### The Fermi velocity of crystals of space group Cmmm and a search for a set value

The task is to find which of 16 crystals of space group Cmmm has a Fermi velocity of 7.05 ×10⁵ m/s, to within 0.10 ×10⁵ m/s. We work through the candidates one by one. The calculations use r2SCAN in VASP 6.6.1. The structures used here come from an earlier relaxation with PBE.

The table below gives the known mean atomic mass of every candidate.

```json
[
  {"candidate": "V3Mn", "mean atomic mass (u)": 51.94},
  {"candidate": "Ti2AlGa", "mean atomic mass (u)": 48.11},
  {"candidate": "AgMo3", "mean atomic mass (u)": 98.93},
  {"candidate": "Co2PdPt", "mean atomic mass (u)": 104.84},
  {"candidate": "AgW", "mean atomic mass (u)": 145.86},
  {"candidate": "Ta2AlGa", "mean atomic mass (u)": 114.65},
  {"candidate": "TaW", "mean atomic mass (u)": 182.39},
  {"candidate": "NbMo3", "mean atomic mass (u)": 95.19},
  {"candidate": "Sn", "mean atomic mass (u)": 118.71},
  {"candidate": "CoCu2Pt", "mean atomic mass (u)": 95.28},
  {"candidate": "TiSi", "mean atomic mass (u)": 37.98},
  {"candidate": "NiCu", "mean atomic mass (u)": 61.12},
  {"candidate": "HfW", "mean atomic mass (u)": 181.17},
  {"candidate": "NiPtRu2", "mean atomic mass (u)": 113.98},
  {"candidate": "Sc2AlGa", "mean atomic mass (u)": 46.65},
  {"candidate": "CoNiCu2", "mean atomic mass (u)": 61.18}
]
```

Among crystals of space group Cmmm, a higher mean atomic mass mostly goes with a higher Fermi velocity. This is known from earlier results. It guided my choice.

1. The first candidate is NiCu. Its Fermi velocity comes out as 3.45 ×10⁵ m/s.
2. Since the result is too low, we look for a higher mean atomic mass. Sn has 118.71 u. Its result is 13.49 ×10⁵ m/s.
3. Fitting a straight line to the last two results, we expect the target at a mean atomic mass of about 81.77 u. The best match left is NbMo3, with 95.19 u. This gives 7.08 ×10⁵ m/s.

That matches the target of 7.05 ×10⁵ m/s within the tolerance. The search ends with this crystal.